The question is which of 11 crystals that contain bromine has a maximum zone-centre phonon frequency without LO shift of 202 cm⁻¹, within 3 cm⁻¹. The maximum zone-centre phonon frequency without LO shift is calculated with vdW-DF-C09 in SIESTA, for one candidate at a time. The following table gives the mean atomic mass of every candidate. This property is known in advance.

```
candidate  structure  mean atomic mass (u)
LiAsBr4         R-3m                    67
MnBr2         rutile                    72
NiBr2           R-3m                    73
LiSbBr4         R-3m                    75
LiLaBr4         R-3m                    78
SrHgBr3          R3c                   106
FeBr2         rutile                    72
Na4AsBr       I4/mmm                    41
TiBrN           Pmmn                    47
Cs2BrF        P4/mbm                    91
SnPbBr6         P312                   101
```

Among crystals that contain bromine, the mean atomic mass and the maximum zone-centre phonon frequency without LO shift mostly move in opposite directions. So a higher mean atomic mass points to a lower maximum zone-centre phonon frequency without LO shift. This guides the next choice.

The first candidate is FeBr2. Its maximum zone-centre phonon frequency without LO shift comes out as 212 cm⁻¹.

The result is too high. The next candidate is NiBr2, with a higher mean atomic mass of 73 u. It gives 210 cm⁻¹.

This lies above the target. A crystal with a higher mean atomic mass is tried next: LiLaBr4, at 78 u. The result is 275 cm⁻¹.

The value for LiLaBr4 does not follow the rule of thumb. It moved away from the target. Other factors besides the mean atomic mass matter. The search continues. Since the result is above the target, I moved to a higher mean atomic mass and took Cs2BrF (91 u), which gave 228 cm⁻¹.

On a straight line through the last two points, the target lies at a mean atomic mass of about 98 u. SnPbBr6, with 101 u, is nearest among those left. Its result is 200 cm⁻¹.

This crystal is the one sought. The search took five runs.